At what thickness of a film with (101) faces does the mean nearest-neighbour distance of TiO2 (I4_1/amd) come to 1.8581 Å, within 0.0020 Å? Calculations with SevenNet-l3i5+D3(BJ) in SevenNet 0.13.0 answer this. The available settings are limited to 3.5, 7, 10.5 and 14 Å.

At 3.5 Å, the first calculation yields 1.8418 Å. The value from the first run, made at one end of the range of settings, is too low. The remaining candidates all lie on one side of it. Taking 7 Å next, we get 1.8594 Å. This lies within the tolerance around the target of 1.8581 Å, and the search stops after two runs.